This section searches 8 crystals of space group Pm that contain nitrogen for a band gap of 2.74 eV within 0.10 eV, calculating one candidate at a time with WC in SIESTA 5.4.2. The structures used here are those obtained earlier by relaxation with r2SCAN.

The mean atomic mass of each candidate is already known and is listed in the following table.

\begin{tabular}{lr}
\hline
candidate & mean atomic mass (u) \\
\hline
Ta2NbCN2 & 82.47 \\
Ta2VCN2 & 75.48 \\
Ta2AlCN2 & 71.48 \\
Si4GeSnN8 & 29.70 \\
Si4GePbN8 & 36.02 \\
TiTa2CN2 & 74.97 \\
HfSi4GeN8 & 33.97 \\
SiGe2Sn3N8 & 45.82 \\
\hline
\end{tabular}

Among crystals of space group Pm that contain nitrogen, a higher mean atomic mass has mostly gone with a smaller band gap in earlier results, and the choice is made accordingly.

Starting with Ta2NbCN2, one obtains 0.00 eV. The value lies below the target. Choosing a lower mean atomic mass, the next candidate is Si4GePbN8 at 36.02 u, giving 1.75 eV. Being below the target, the result points to a crystal with a lower mean atomic mass. For Si4GeSnN8, with 29.70 u, the calculation gives 2.90 eV. A linear estimate from the last two results puts the target near a mean atomic mass of 30.58 u. The closest remaining candidate is HfSi4GeN8, with 33.97 u, which yields 2.75 eV. Since this crystal matches the target of 2.74 eV, the search concludes with it.